**Search for the biaxial strain in the (0001) plane that gives Al4Te2SeS (P3m1) the wanted mean nearest-neighbour distance**

Calculations with r2SCAN+D4 (VASP 6.6.1) were used to establish which biaxial strain in the (0001) plane brings the mean nearest-neighbour distance of Al4Te2SeS (P3m1) to 2.5431 Å, with a tolerance of 0.0030 Å. Only the settings -3, -1.5, 0, +1.5 and +3 % were accessible in the calculations.

Starting at 0 %, the calculation yields 2.5176 Å.

It is known that stretching a crystal usually moves its atoms apart. With the current value too low, +1.5 % is chosen next and yields 2.5303 Å.

Next, +3 % is chosen as the available setting nearest to +3.0 %, where a straight line through the last two results meets the target. It gives 2.5434 Å.

This lies within the tolerance, so the search ends here.